Among 9 films with (010) faces, I looked for one with an electron affinity of 3.72 eV within 0.10 eV, calculating the electron affinity with r2SCAN in VASP 6.6.1 for one candidate at a time. The band gap of every candidate is known from earlier calculations and is given in the following table.

```
candidate,crystal structure,film,band gap (eV)
TiSiO4(010),Pmc2_1,15.3 Å,3.54
AlGaS3(010),Cc,9.6 Å,2.46
HgP4(010),P2_1/c,10.4 Å,0.68
BaCl2(010),Pnma,9.4 Å,5.77
AlGaO3(010),Cc,11.2 Å,3.66
CaAl2O4(010),P2_1/m,5.7 Å,4.37
PbO2(010),Pbcn,14.8 Å,0.38
Mg2ZnHgO4(010),Amm2,12.0 Å,0.84
Mg2Zn2CdTe5(010),Imm2,8.9 Å,2.39
```

Within films with (010) faces, earlier calculations show that the electron affinity mostly moves against the band gap, such that a larger band gap means a smaller electron affinity. The search followed this trend.

I started the search with HgP4(010), whose electron affinity came out as 4.42 eV. The result lies above the target, which calls for a larger band gap. I took Mg2ZnHgO4(010), at 0.84 eV, and its calculation gave 4.83 eV. For Mg2ZnHgO4(010) the value moved away from the target rather than toward it. The band gap therefore does not account for everything, but I kept using it as a guide. Since the result is above the target, the next candidate was AlGaS3(010), with a larger band gap of 2.46 eV. This gave 4.19 eV. A linear estimate from the last two results places the target near a band gap of 3.65 eV. The nearest remaining candidate is AlGaO3(010), with 3.66 eV, which gave 3.73 eV. This crystal is therefore the one I was looking for.